This section searches 14 crystals that contain arsenic for a minimum optical phonon frequency of 56 cm⁻¹, with a tolerance of 3 cm⁻¹. The calculations use PET-OMAD-S in UPET 0.3.1 and proceed candidate by candidate. Earlier calculations give the bulk modulus of every candidate. These values are collected in the following table.

| candidate | structure | bulk modulus (GPa) |
|---|---|---|
| CaZnAsF | P4/nmm | 63.0 |
| BeSnAs2 | I-42d | 63.3 |
| Nb2AsP | Imm2 | 166.7 |
| AlGa3SbAs3 | P3m1 | 59.3 |
| Al3AsPN | Imm2 | 100.3 |
| Ga2In4AsP5 | Pm | 66.2 |
| GaInAsN | P3m1 | 88.0 |
| Ga6SbAsP4 | C222 | 71.0 |
| GaIn3As3N | Pm | 66.8 |
| MgSnAs2 | I-42d | 48.8 |
| Ga5SbAs4 | I-4m2 | 58.8 |
| NiAs2 | Pa-3 | 122.4 |
| WSiAs | P4/nmm | 178.0 |
| WBiAs | Pmn2_1 | 110.4 |

For crystals that contain arsenic, previous results link the two properties. A higher bulk modulus usually comes with a higher minimum optical phonon frequency. This guides the choice.

The first candidate is WSiAs. Its minimum optical phonon frequency comes out as 106 cm⁻¹. This is too high, so a crystal with a lower bulk modulus comes next. It is WBiAs, with a bulk modulus of 110.4 GPa, and it gives 55 cm⁻¹. This value is close enough to the target of 56 cm⁻¹. The search among the crystals ends here.